This search covers 11 crystals of space group P2/m. The goal is a net spin moment per atom of 1.486 μB, within 0.060 μB. Candidates are calculated one at a time with PBEsol in GPAW 26.7.0. For each candidate, the density of states near the Fermi level is already known from previous calculations. The table collects them.

\begin{tabular}{lr}
\hline
candidate & DOS within 0.2 eV of the Fermi level (states/eV per atom) \\
\hline
MnWB8 & 0.2 \\
Fe3NiPt3Ir & 0.8 \\
MnMoB8 & 0.2 \\
MnReS4 & 0.4 \\
VPtTe4 & 0.6 \\
MnFe3Ni4 & 0.9 \\
MnCrB8 & 0.2 \\
FeCoNiPd & 0.9 \\
FeCo3 & 1.0 \\
Fe3CoNiPt3 & 0.7 \\
Co3Ni & 0.8 \\
\hline
\end{tabular}

Earlier results for crystals of space group P2/m show a trend. Those with a higher density of states near the Fermi level mostly have a larger net spin moment per atom. We use this to choose the next candidate.

We start with MnCrB8. The result is 0.054 μB. The result is below the target. The next candidate should have a higher density of states near the Fermi level. We take Fe3NiPt3Ir, whose density of states near the Fermi level is 0.8 states/eV per atom. It gives 1.314 μB. The last result is too low. We therefore try MnFe3Ni4, whose density of states near the Fermi level of 0.9 states/eV per atom is higher. This gives 1.450 μB. The result is close enough to the target. This crystal is the answer.